In this example we had 12 crystals of four elements and wanted to find one with a formation energy of -0.5068 eV/atom, within 0.0700 eV/atom. We calculated the formation energy with r2SCAN in VASP, one candidate at a time. Earlier calculations had given us the mean nearest-neighbour distance for each candidate. The table below lists them.

```
candidate            mean nearest-neighbour distance (Å)
ZrTa5CN5 (P3m1)                                    2.200
TiTaAl3Co (Amm2)                                   2.633
Ti3VSi2Ge2 (Pmmm)                                  2.576
Zn3Hg3Te5S (P3m1)                                  2.654
MgGa2N2F2 (F-43m)                                  1.987
Ge3Sb2Te3S3 (Cm)                                   2.557
GaBAsP (Pmm2)                                      2.148
ZnAg2SnS4 (I-42m)                                  2.410
In3AgSb2Te2 (P-4m2)                                2.813
TaPb2BiO6 (Amm2)                                   2.073
MgZn2As2P4 (P-42m)                                 2.472
ZrGeSn2O8 (Cmm2)                                   1.972
```

Our choice was guided by earlier results for crystals of four elements. In those, a larger mean nearest-neighbour distance had mostly come with a higher formation energy.

We began with MgZn2As2P4 and obtained a formation energy of 0.0114 eV/atom.

Since the value was too high, the next candidate needed a smaller mean nearest-neighbour distance. We took ZrTa5CN5 (2.200 Å), which gave -1.2225 eV/atom.

We drew a straight line through the last two results. It reached the target at a mean nearest-neighbour distance of about 2.358 Å, so we took ZnAg2SnS4, the closest remaining candidate at 2.410 Å. It gave -0.4845 eV/atom.

The value lay within the tolerance, so this crystal was the one, and the search was complete after three runs.